Objective: find the strain along [010] under uniaxial stress at which the uniaxial stress of Hf4CN3 (Cmmm) reaches -9.29 GPa, within 0.90 GPa. Method: PBEsol calculations in VASP. Calculations can be carried out for -1.5, -0.75, +0.75 and +1.5 % only, and at no other setting.

At +0.75 %, the first result is 4.12 GPa. Status: too high. Because more stretching needs more tensile stress, the search moves to -1.5 %, which yields -9.75 GPa. This satisfies the tolerance, so no further runs are needed. Total: two runs.